### Finding the strain along [0001] under uniaxial stress that gives MoC (WC type) a desired transverse strain

This section seeks the strain along [0001] under uniaxial stress at which MoC (WC type) attains a transverse strain of -0.147 %, to within 0.020 %, using LDA as implemented in CP2K. Calculations are available only at -1, -0.5, +0.5 and +1 %, so the answer can be given only in terms of these settings.

The first run, at +0.5 %, gives -0.103 %.

It is established that a crystal that is stretched in one direction usually shrinks across it. As the value found up to this point is too high, the search continued at +1 %, where the calculation gave -0.202 %.

At this point the search stops without success. The results for +0.5 % and +1 % enclose the target of -0.147 %, yet these neighbouring settings both miss the tolerance. Of the two, +0.5 % comes closest with -0.103 %, and a linear estimate between them puts the target at approximately +0.72 %.